Aim: among 10 crystals of space group P31m, find one with a band gap of 1.36 eV, within 0.08 eV. Candidates are calculated one by one with LDA in GPAW. All structures had been relaxed with PBEsol prior to the calculations.

Known in advance for all candidates: the mean atomic mass.

```
candidate    mean atomic mass (u)
Al5InAs6                       58
Sc2AlGa3P6                     43
Pt3TeSe5                      123
Al5GaP6                        33
Cd6TeSe3S2                     92
Mg2Zn3CdS6                     46
Sc2AlGa3N6                     34
Pd3TeSe5                       94
Ca6As3Br2Cl                    55
MgZn2O3                        34
```

For crystals of space group P31m, mean atomic mass and band gap have mostly moved in opposite directions in earlier results: a higher mean atomic mass, a smaller band gap. Candidates are picked accordingly. For Al5GaP6, calculated first, the result is 1.59 eV. The result is too high. The next candidate is Sc2AlGa3P6, with a higher mean atomic mass of 43 u. It gives 1.41 eV. That matches the target within tolerance. The search ends with this crystal.